Searching films with (110) faces for a target ionisation energy

This page records a search among 13 films with (110) faces for an ionisation energy of 4.0 eV, with a tolerance of 0.1 eV. Each candidate is calculated in turn with r2SCAN in VASP 6.6.1. Earlier calculations provide the mean nearest-neighbour distance for every candidate, shown here.

```
candidate     crystal structure    film  mean nearest-neighbour distance (Å)
SiO2(110)                C222_1  13.1 Å                                1.590
CdZnS2(110)               I-42d   7.9 Å                                2.335
TiRuTe(110)        half-Heusler  10.7 Å                                2.545
AlP(110)            zinc blende   3.9 Å                                2.278
CdSnAs2(110)              I-42d   6.5 Å                                2.598
MgScGa(110)        half-Heusler   9.0 Å                                2.747
CuInS2(110)               I-42d   7.8 Å                                2.297
InCuSe2(110)              I-42d   8.2 Å                                2.417
CuCl(110)           zinc blende   5.6 Å                                2.252
ZnSiP2(110)               I-42d   9.5 Å                                2.245
BAs(110)            zinc blende  15.2 Å                                2.051
AlInP2(110)               I-42d   6.0 Å                                2.378
TiCoSb(110)        half-Heusler  10.4 Å                                2.440
```

For films with (110) faces, previous results suggest that the ionisation energy is usually lower when the mean nearest-neighbour distance is larger. This steers the search.

The first candidate is SiO2(110), and its ionisation energy comes out as 7.1 eV. Too high, then, so we look for a larger mean nearest-neighbour distance and pick TiRuTe(110) (2.545 Å). The result is 4.1 eV. The result meets the target of 4.0 eV, so this is the crystal we wanted.